Volume per atom of Zr5CN4 (C2/m) as a function of biaxial strain in the (100) plane

At which biaxial strain in the (100) plane does the volume per atom of Zr5CN4 (C2/m) reach 12.536 Å³, within 0.030 Å³? Calculations with MACE-MPA-0 in MACE answer this. Calculations can be done for 0, +1, +2 and +3 % and for no other setting.

The search begins with a run at 0 %, which gives 12.366 Å³. The current value is too low. The next setting follows from physics, because stretching a crystal usually gives it more volume. We choose +1 %. It yields 12.529 Å³. The tolerance is met, so the search ends. It took two runs in total.